We look for a crystal among 12 crystals that contain zinc with a formation energy of −1.32 eV/atom. A result within 0.06 eV/atom counts. Each candidate is calculated on its own with MACE-MPA-0 in MACE. Below is the volume per atom of each candidate. These numbers are from earlier calculations.

```
candidate	structure	volume per atom (Å³)
Zn4TeSe2S	Pm	24.2
HfZnCu2O4	P-3m1	13.1
Zn5SeS4	R3m	20.9
Zn4Te2SeS	Pm	25.7
Mg2Zn2CdO5	Imm2	13.1
ZnSn3S4	P3m1	31.9
Zn2SnO3	I-4m2	14.4
SrCa3Zn2N4	Amm2	17.1
MgZn3O4	P3m1	12.3
Mg2Zn2Te2SeS	P4mm	22.8
Zn7Se3S4	R3m	21.7
Mg3Zn3P4	P-43m	19.9
```

Among crystals that contain zinc, a larger volume per atom mostly goes with a higher formation energy. This is known from earlier results. It guided my choice.

First we calculate Zn4Te2SeS. It gives −0.59 eV/atom. That value is too high. We move to a smaller volume per atom and take SrCa3Zn2N4, whose volume per atom is 17.1 Å³. The result is −0.70 eV/atom. This is too high. So we pick a crystal with a smaller volume per atom: MgZn3O4, with 12.3 Å³. It gives −1.87 eV/atom. Fitting a straight line to the last two results, we expect the target at a volume per atom of about 14.6 Å³. The best match left is Zn2SnO3, with 14.4 Å³. This gives −1.33 eV/atom. The value is close enough to −1.32 eV/atom. This crystal is the answer.